### Screening point defects in crystals that contain titanium for a target change in volume per atom

Using VASP with BEEF-vdW, the change in volume per atom is calculated for one of 9 point defects in crystals that contain titanium after another, until one comes within 0.07 % of 0.28 %. The distance to the site's neighbours of each candidate comes from earlier calculations and is collected in the following table.

| candidate | crystal structure | defect | mean distance to neighbours (Å) |
|---|---|---|---|
| TiTaAl2 | P4/mmm | Zn-doped, cell of 32 atoms | 2.8545 |
| Ti3In | P6_3/mmc | Hf-doped, cell of 24 atoms | 2.9922 |
| Ti | hcp | Pd-doped, cell of 36 atoms | 2.8970 |
| SrTiO3 | I4/mcm | Ag-doped, cell of 40 atoms | 2.0882 |
| TiO2 | I4_1/amd | Bi-doped, cell of 30 atoms | 2.1961 |
| TiB2 | P6/mmm | 4.17% Nb | 2.4040 |
| Ti3AlC | Pm-3m | Zr-doped, cell of 40 atoms | 2.1952 |
| TiNb2Mo3 | P4/mmm | Ta-doped, cell of 24 atoms | 2.7918 |
| TiAlCu2 | Heusler | Cd-doped, cell of 32 atoms | 2.7075 |

Among point defects in crystals that contain titanium, a larger distance to the site's neighbours has mostly gone with a smaller change in volume per atom in earlier results. That is a useful guide for picking the next candidate. First up is Ag-doped SrTiO3, with a result of 1.49 %. That is too high, so the next candidate has a larger distance to the site's neighbours: TiB2 with 4.17% Nb, with 2.4040 Å. It gives 0.33 %. The result falls within the tolerance, so this crystal is the answer and no more candidates need checking.